## Crystals of space group R3: screening for a given minimum direct gap

The question is which of 10 crystals of space group R3 has a minimum direct gap of 2.52 eV, within 0.08 eV. I calculated candidates one at a time using PBE+D3(BJ) in SIESTA 5.4.2.

The volume per atom of each candidate is already known from earlier calculations, and I list it in the table below.

```
candidate  volume per atom (Å³)
Si3Ge3N8                 10.623
AlIn3O6                  11.932
BiSbI6                   40.820
Sn3Se5S                  25.406
Mg2GeSnO6                10.755
MgZnGe2O6                10.177
AlGa2N3                  11.274
GaIn3O6                  12.312
Ga3InO6                  10.777
AlGa2As3                 23.255
```

For crystals of space group R3, earlier results point to a pattern: a larger volume per atom usually comes with a smaller minimum direct gap. That is what I went by here. The first candidate is Sn3Se5S, and its minimum direct gap comes out as 0.59 eV. Below the target, so I went to a smaller volume per atom. MgZnGe2O6 (10.177 Å³) gives 2.75 eV. From a linear estimate over the last two runs, the volume per atom should be about 11.799 Å³. The closest remaining candidate is AlIn3O6 at 11.932 Å³, which gives 1.60 eV. To bring the value up I chose Si3Ge3N8, with a smaller volume per atom (10.623 Å³). It gives 2.95 eV. To bring the value down I chose AlGa2N3, with a larger volume per atom (11.274 Å³). It gives 2.55 eV. That is close enough to 2.52 eV, so the search ends with this crystal.